### GaAlSb2 (C2/m): the biaxial strain in the (001) plane required for a prescribed volume per atom

For GaAlSb2 (C2/m), we searched for the biaxial strain in the (001) plane yielding a volume per atom of 23.424 Å³ within 0.060 Å³, with each run calculated at the PBE level in VASP 6.6.1. Runs can be carried out only at -2, -1, 0, +1 and +2 %, with no intermediate settings.

The first run, at 0 %, gives 23.726 Å³. So far the value is too high. It is known that stretching a crystal usually gives it more volume, and the search therefore continues with -1 %, for which we obtain 23.437 Å³. The result lies close enough to 23.424 Å³ to fall within the tolerance, and no further runs are needed.